# Setting the mean nearest-neighbour distance of HfTaN2 (Amm2) through the choice of strain along [001] under uniaxial stress

Which strain along [001] under uniaxial stress gives HfTaN2 (Amm2) a mean nearest-neighbour distance of 2.198 Å, within 0.001 Å? Runs with PBEsol in the unnamed plane-wave code settle it. Calculations are limited to the settings 0, +1, +2 and +3 %.

A first calculation at +1 % yields 2.201 Å.

So far the result is too high, and stretching a crystal usually moves its atoms apart. The search therefore moves to 0 % and obtains 2.198 Å.

The result is close enough to 2.198 Å, and the search ends here.